Target: a density of 4.183 g/cm³ for InAs (zinc blende), within 0.090 g/cm³. The setting varied is share of In replaced by Al, and the density is calculated with PBE using VASP. Only the following settings can be checked: 0, 25, 50, 75 and 100 %.

The first run, at 25 %, gives 4.985 g/cm³.

That is too high, and one run does not show which way to go. A second run at 50 % gives 4.596 g/cm³.

From the last two points, a linear estimate places the target at about 77 %. The run at 75 %, the closest setting, returns 4.132 g/cm³.

Since this is within tolerance, the search ends after three runs.